Adjusting strain along [001] under uniaxial stress to reach a target volume per atom in BaSrTi2O6 (P4/mmm)

The task is to find the strain along [001] under uniaxial stress that brings the volume per atom of BaSrTi2O6 (P4/mmm) to 12.69 Å³ within 0.01 Å³. To this end, calculations were performed with PBE in Quantum ESPRESSO 7.5. Runs are possible at -0.8, 0, +0.8 and +1.6 % and at no other settings.

The initial run was made at 0 % and produced 12.64 Å³.
The value obtained so far is too low. Since stretching a crystal usually gives it more volume, the next run was made at +0.8 %, which gives 12.69 Å³.
The result is within the tolerance, so no further runs are required.